Finding the strain along [100] under uniaxial stress that gives Na2HgO2 (I4/mmm) a target minimum direct gap

At which strain along [100] under uniaxial stress does the minimum direct gap of Na2HgO2 (I4/mmm) come to 3.415 eV, within 0.004 eV? Calculations with B3LYP in VASP answer the question. The calculations start from structures already relaxed with PBEsol. For this question, the data set offers runs at -1.5, -1, -0.5 and 0 % and nowhere else.

The first run, at -0.5 %, gives 3.442 eV. The value lies above the target. A single run cannot tell the direction, so we try -1.5 % next and obtain 3.384 eV. A linear estimate from the last two runs puts the target near -0.97 %. We run at -1 %, the closest setting available, and obtain 3.413 eV. The target, 3.415 eV, is reached within the tolerance, and the search stops.